**Finding the share of Sr replaced by Ba that gives SrCuO2 (Cmcm) the wanted volume per atom**

In this exercise, the share of Sr replaced by Ba is varied until the volume per atom of SrCuO2 (Cmcm) lies within 0.1 Å³ of 15.6 Å³. The volume per atom is calculated with PBEsol in VASP. The settings that can be run are 0, 25, 50, 75 and 100 %, and nothing in between.

The search begins at 0 %, which gives 14.1 Å³. Since the starting setting was an extreme one and its result came out too low, the search can only move in one direction. Trying 50 % gives 15.1 Å³. Taking a straight line through the last two points, the target falls at about 75 %. Running at the nearest setting, 75 %, gives 15.6 Å³. At 75 %, with 15.6 Å³, the target of 15.6 Å³ is met. The search took three runs.